Finding the biaxial strain in the (001) plane that gives Cu3AuSn4 (Pmma) the wanted strain normal to the plane

At which biaxial strain in the (001) plane does the strain normal to the plane of Cu3AuSn4 (Pmma) reach -1.056 %, within 0.200 %? We answer this with calculations using PBEsol in VASP. Only the settings -2, -1, +1 and +2 % can be used for the runs, so we have to pick from this list.

The calculation at -2 % comes first and gives 2.528 %. So far the value is too high. Here some physics helps: a crystal that is stretched in a plane usually gets thinner across it. Following that, we try +1 % and get -0.958 %. This falls within the tolerance, so the search is finished.